Finding the pressure at which MgCdSeS (P3m1) reaches a target band gap

We want a band gap of 2.83 eV for MgCdSeS (P3m1), within 0.02 eV. The setting to change is the pressure. All runs are HSE06@PBE calculations in GPAW 26.7.0. The crystal structures were relaxed beforehand with PBEsol. The available settings are 0, 1.5, 3 and 6 GPa. Runs at any other setting are not possible.

We begin with 0 GPa and obtain 2.66 eV.
The first run used the setting at one end of the range, and its result was too low. Only settings on one side remain. The next run uses 1.5 GPa and gives 2.75 eV.
The linear estimate from the last two runs is about 2.8 GPa. The closest setting we can use is 3 GPa. There the result is 2.84 eV.
The result lies within the tolerance of the target value. We stop.